Search over share of Cl replaced by I for a chosen density in CsPbCl3 (cubic perovskite)

The density of CsPbCl3 (cubic perovskite) is to be brought to 4.5 g/cm³ (tolerance 0.1 g/cm³) by varying the share of Cl replaced by I. Each run uses r2SCAN in VASP. Settings that can be run are limited to 0, 33.3, 66.7 and 100 %.

First run at 100 %: 4.7 g/cm³. The starting setting was the end of the available range, and its value was too high. The search can move in one direction only. Next: 66.7 %, giving 4.5 g/cm³. The target was 4.5 g/cm³, and this result is within tolerance. Done.